### Setting the volume per atom of Ni3Ag2PdSn2 (Pm) by way of the biaxial strain in the (010) plane

The question is at what biaxial strain in the (010) plane the volume per atom of Ni3Ag2PdSn2 (Pm) equals 16.20 Å³, give or take 0.02 Å³. Each run is a revPBE calculation in SIESTA 5.4.2. The available settings are -0.75, 0, +0.75 and +1.5 %, and no others.

At 0 %, the result is 16.09 Å³.
So far the result is too low. We know that stretching a crystal usually gives it more volume. That points to +0.75 %, which gives 16.21 Å³.
Close enough to the target of 16.20 Å³. The search ends after two runs.